At which strain along [111] under uniaxial stress does the transverse strain of TiH2 (fluorite) reach −1.18 %, within 0.10 %? Calculations with PBEsol in VASP answer this. Calculations are available only at the following settings: -2.4, -1.2, +1.2 and +2.4 %.

At −2.4 %, the first calculation gives 1.24 %. The value so far is too high. Since a crystal that is stretched in one direction usually shrinks across it, the next setting should lie on the side this indicates, so we try +1.2 %. It gives −0.65 %. A linear estimate from the last two runs puts the target at about +2.2 %. The nearest setting we can use is +2.4 %, and it gives −1.19 %. With this, the target of −1.18 % is met within the tolerance, and the search is complete.